**Finding the pressure that gives CdTe (zinc blende) a desired minimum direct gap**

Here the question is at which pressure the minimum direct gap of CdTe (zinc blende) comes to 1.29 eV (within 0.01 eV). Calculations with r2SCAN in GPAW provide the answer. Runs are available at 0, 1.5, 3 and 4.5 GPa and at no other settings.

Our first calculation was done at 0 GPa. It yields 1.18 eV.

Because the first run was already at a limit of the range and came out too low, the remaining choices all fall on one side. 1.5 GPa was next in line and produced 1.29 eV. That result lies within the tolerance, and no further runs were needed. The search took two runs in total.